### Search among crystals that contain selenium for a specified volume per atom

Which of 9 crystals that contain selenium has a volume per atom of 19.0 Å³ within 0.2 Å³? To answer this, candidates were calculated one after another using SevenNet-l3i5+D3(BJ) as implemented in SevenNet 0.13.0.

Known values of mean atomic mass for the candidates are collected in the table below.

| candidate | mean atomic mass (u) |
|---|---|
| Cd4PbSeS4 (I-4m2) | 86.4 |
| GaCu2BSe4 (I-4) | 65.4 |
| Ga2TeSe (P-6m2) | 86.5 |
| Ga3In5Te3Se5 (Cm) | 97.6 |
| Zr2Se3S (P3m1) | 75.2 |
| Sb2Te2Se (C2/m) | 115.5 |
| CdSe (wurtzite) | 95.7 |
| AlSbTeSe2 (R3m) | 86.9 |
| GaCuTeSe (I2_12_12_1) | 85.0 |

For crystals that contain selenium, earlier calculations indicate that the volume per atom is mostly larger where the mean atomic mass is higher. This relation informed the order in which candidates were examined.

The first calculation, for Ga3In5Te3Se5, yields a volume per atom of 30.1 Å³. The value lies above the target. The next candidate, GaCu2BSe4, has a lower mean atomic mass of 65.4 u and yields 19.1 Å³. The search thus ends with this crystal, whose value agrees with the target of 19.0 Å³ within the tolerance.